**Biaxial strain in the (10-10) plane required for a target band gap in AlInO3 (R3m)**

The question is which biaxial strain in the (10-10) plane brings the band gap of AlInO3 (R3m) to 2.00 eV, within 0.01 eV. Calculations with LDA in GPAW answer it. Before these calculations, all structures had been relaxed with PBE. The available settings are limited to -2.25, -1.5, -0.75 and 0 %.

The search begins at 0 %, with a result of 1.94 eV. The first run used the setting at one end of the range, and its value came out too low. That leaves only the settings on one side, so −0.75 % is tried next. It gives 1.97 eV. By a linear estimate the target lies at about −1.50 %. The next run is at the nearest available setting, −1.5 %: 2.00 eV. The target is 2.00 eV, and this result is within tolerance. The search ends after three runs.